# Finding the biaxial strain in the (001) plane at which SrLi2Nb2O7 (I4/mmm) reaches a target density

This section seeks the biaxial strain in the (001) plane that brings the density of SrLi2Nb2O7 (I4/mmm) to 4.70 g/cm³, within 0.01 g/cm³. The calculations are done with PBEsol in Quantum ESPRESSO 7.5. Within this work, runs are possible at -1, 0, +1 and +2 % and at no other settings.

With 0 % as the first setting, the result is 4.73 g/cm³. It is known that stretching a crystal usually lowers its density. With the present value too high, the next run therefore uses +1 %, which yields 4.70 g/cm³. Since this result is close enough to the target of 4.70 g/cm³, the search ends.